Calculations with PBE0@PBE in GPAW 26.7.0 are used to determine the pressure at which the band gap of Ca2CdSnCl8 (P4mm) equals 3.43 eV, within a tolerance of 0.02 eV. All structures were first relaxed with PBE+D3(BJ), and the calculations were then performed on them. Calculations can be carried out only at the following settings: 0, 1.5, 3 and 4.5 GPa.

A first calculation is made at 0 GPa. The result is 3.71 eV.

An initial value above the target, obtained at the limit of the range, left settings on only one side to try. Next was 1.5 GPa: 3.56 eV.

From the last two runs, a linear estimate gives about 2.8 GPa. The next run is made at 3 GPa, the setting closest to it, with the result 3.44 eV.

This agrees with the target of 3.43 eV within the tolerance, which concludes the search after three runs.